Search for a target ionisation energy among films that contain potassium

The question is which of 16 films that contain potassium has an ionisation energy of 6.767 eV, within 0.200 eV. The ionisation energy is calculated with PBEsol in GPAW, one candidate at a time.

Values of the band gap from earlier calculations are available for all candidates and are given in the table.

| candidate | crystal structure | film | band gap (eV) |
|---|---|---|---|
| KAgBr2(10-10) | P-3m1 | 14.7 Å | 1.992 |
| KLiZnS2(100) | I-4m2 | 3.9 Å | 2.606 |
| KBiS2(11-20) | R-3m | 6.1 Å | 0.794 |
| RbK5Cl6(010) | C2/m | 6.7 Å | 4.136 |
| KI(001) | rock salt | 10.5 Å | 4.009 |
| KF(110) | rock salt | 9.4 Å | 4.764 |
| KMgAs(11-20) | P6_3mc | 8.9 Å | 0.651 |
| K2HgAs(10-10) | P6_3/mmc | 9.0 Å | 0.176 |
| K2NaF3(110) | – | 11 Å, Na at the surface | 4.731 |
| KInTe2(101) | I4/mcm | 5.5 Å | 1.846 |
| K4NiPtH4(110) | P4/mmm | 8.5 Å | 0.211 |
| KCSN(010) | Pbcm | 13.1 Å | 4.058 |
| KVSe2(001) | C2/c | 7.8 Å | 0.270 |
| K3Sb(0001) | P6_3/mmc | 16.0 Å | 0.506 |
| KClO3(010) | – | 8 Å, O at the surface | 5.020 |
| K2PtH4(100) | I4/mmm | 8.5 Å | 2.647 |

For films that contain potassium, earlier calculations indicate that the ionisation energy is mostly higher where the band gap is larger. The search made use of this.

For KLiZnS2(100), the first crystal calculated, the ionisation energy is 4.755 eV.

The result lies below the target, and the search moves to a larger band gap. For KClO3(010) (5.020 eV) the calculation yields 6.633 eV.

KClO3(010) meets the target with 6.633 eV, after two runs.